**Setting the birefringence of NaH (rock salt) by adjustment of strain along [001] under uniaxial stress**

This memo describes a search for the strain along [001] under uniaxial stress at which NaH (rock salt) has a birefringence of -0.0048, with a tolerance of 0.0020. The calculations use PBE+D3(BJ) in Quantum ESPRESSO 7.5. Only the following settings can be evaluated: -2.4, -1.2, 0, +1.2 and +2.4 %.

The starting point is 0 %. The result there is 0.0000. With the value too high and only one run available, the correct direction is unknown. A run at +2.4 % gives 0.0155.

The linear estimate based on the last two runs is approximately −0.7 %. The closest setting that can be used is −1.2 %, and it yields -0.0082. No setting is found. The target of -0.0048 falls between the results of −1.2 % and 0 %, which are adjacent settings, and neither is within the tolerance. The result for −1.2 %, -0.0082, is the closer of the two. Linear interpolation gives about −0.7 % as the setting that would meet the target.

The following table records all runs described above, in chronological order.

| strain (%) | birefringence, extraordinary less ordinary index |
|---|---|
| 0 | 0.0000 |
| 2.4 | 0.0155 |
| −1.2 | −0.0082 |